### Fermi velocity among crystals of space group Cmmm

Calculations with WC in FLEUR MaX-R8.1 are made, one candidate after another, to find which of 14 crystals of space group Cmmm reaches a Fermi velocity of 7.68 ×10⁵ m/s within 0.20 ×10⁵ m/s. Before these calculations, the structures were relaxed with a different method, PBEsol.

The following table gives the mean atomic mass of every candidate, which is available beforehand:

```
candidate  mean atomic mass (u)
HfTa3                    180.33
TiNbSi2                   49.24
NbAg                     100.39
TaMo3                    117.20
TaW3                     183.12
TiNbGe2                   71.51
AlW                      105.41
NbW                      138.37
Fe3Ni                     56.56
AgMo                     101.91
Nb2WMo                   116.40
TaNb                     136.93
TiSi                      37.98
NiCu                      61.12
```

Within crystals of space group Cmmm, earlier calculations show that a higher Fermi velocity mostly accompanies a higher mean atomic mass. Candidates are chosen with this in mind.

The first calculation concerns AgMo, and the result is 5.62 ×10⁵ m/s. The value lies below the target. The search therefore turns to NbW, whose mean atomic mass of 138.37 u is higher, and obtains 7.74 ×10⁵ m/s. This crystal therefore meets the requirement, and the search ends.